I went looking among 8 crystals that contain gallium for one with an effective electron mass of 0.30 mₑ (tolerance 0.01 mₑ), running the unnamed code with r2SCAN on one candidate after another. For each candidate, the band gap is known from calculations done before:

```
candidate       structure  band gap (eV)
Al2GaCd3Sb3Te3         Cm          1.037
GaB5P6               P31m          1.185
AlGa2InSbAs3           Pm          0.664
GaIn2BN4               Pm          0.870
AlGa2In3As3P3        P31c          0.629
AlGa2In3As6            P1          0.658
Ga5SbAs4             Imm2          0.517
Y2ScGaN4               Cm          1.196
```

For crystals that contain gallium, previous results suggest that a larger band gap tends to mean a larger effective electron mass, and I picked candidates accordingly.

I started with AlGa2In3As3P3, whose effective electron mass came out at 0.10 mₑ. Too low. Next I took Al2GaCd3Sb3Te3, whose band gap is larger (1.037 eV), and got 0.08 mₑ. With Al2GaCd3Sb3Te3 I ended up further from the target, which the rule of thumb didn't predict. Other factors besides band gap must matter. I kept going. As the last result was too low, the search moved to a larger band gap and took Y2ScGaN4 (1.196 eV), giving 0.35 mₑ. A straight line through the last two results puts the target at a band gap of about 1.167 eV. Of the crystals left, GaB5P6 comes nearest (1.185 eV), and it gave 0.30 mₑ. So this one fits, and I did not need to look further.